Task: find which of 13 films with (11-20) faces has a surface energy of 2.026 J/m², within 0.070 J/m². The surface energy is calculated for one candidate at a time with PBEsol in GPAW.

From earlier calculations, the candidates have the following values of mean nearest-neighbour distance:

```
candidate,crystal structure,film,mean nearest-neighbour distance (Å)
LiInS2(11-20),R3m,3.8 Å,2.4424
Zn2CdTe2Se(11-20),P3m1,6.4 Å,2.5286
CaAlSi(11-20),P-6m2,8.4 Å,2.6687
CrCdTeS(11-20),P3m1,3.8 Å,2.5291
CdPbTeSe(11-20),R3m,6.4 Å,2.7344
Al3AsN2(11-20),P3m1,9.8 Å,1.9681
InN(11-20),wurtzite,3.5 Å,2.0507
WN(11-20),WC type,10.0 Å,2.1343
AlTlSeS(11-20),R3m,3.7 Å,2.5346
AlBSbAs(11-20),R3m,5.8 Å,2.1280
TiWC(11-20),P3m1,6.0 Å,2.0461
CdSiTeC(11-20),P3m1,7.7 Å,2.0676
AlCdAsSe(11-20),R3m,6.2 Å,2.4558
```

In earlier results on films with (11-20) faces, mean nearest-neighbour distances and surface energies mostly move in opposite directions, a larger mean nearest-neighbour distance going with a lower surface energy. The search relies on this.

CdPbTeSe(11-20) comes first and gives 0.299 J/m². The result lies below the target, so the search moves to a smaller mean nearest-neighbour distance. WN(11-20), at 2.1343 Å, gives 2.059 J/m². The crystal therefore meets the target 2.026 J/m², which completes the search.